Task: find the biaxial strain in the (001) plane at which Na4TeO5 (P-1) has a mean nearest-neighbour distance of 2.104 Å ± 0.001 Å, using PBEsol in VASP 6.6.1. You can run the calculation at 0, +1.2, +2.4 and +3.6 %, but at no other setting.

We start at 0 % and obtain 2.094 Å. The current result is too low. Because stretching a crystal usually moves its atoms apart, the step goes to +1.2 %. It gives 2.103 Å. Done: +1.2 % gives 2.103 Å, within the tolerance.